Selecting, from crystals of space group R3, a crystal of given density of states near the Fermi level

The aim is to identify which of 10 crystals of space group R3 has a density of states near the Fermi level of 0.54 states/eV per atom, to within 0.01 states/eV per atom. The density of states near the Fermi level is calculated with LAK in VASP 6.6.1, one candidate at a time. Structural relaxation had been carried out beforehand with PBE, and the resulting structures were used without further change. For all candidates, the mean atomic mass is known in advance and is given below.

| candidate | mean atomic mass (u) |
|---|---|
| Li2NbOsO6 | 39.3 |
| Sc2RuBiO6 | 49.6 |
| Co3PtSi4 | 60.5 |
| NbMn2AlS6 | 42.2 |
| Mn3FeGe4 | 63.9 |
| ScTiBi2O6 | 60.7 |
| Li2VOsO6 | 35.1 |
| Ni3PtSi4 | 60.4 |
| Ti2RuBiO6 | 50.2 |
| Pd4Si3Ge | 72.8 |

Earlier results for crystals of space group R3 show that those with a higher mean atomic mass mostly have a lower density of states near the Fermi level. This tendency guides the choice of candidates here. Starting with Ni3PtSi4, the calculated density of states near the Fermi level is 0.36 states/eV per atom. To raise the result, a candidate with a lower mean atomic mass is selected, namely NbMn2AlS6 (42.2 u). It yields 0.55 states/eV per atom. As this value is within the tolerance of the target, the search is concluded, and this crystal is the one sought.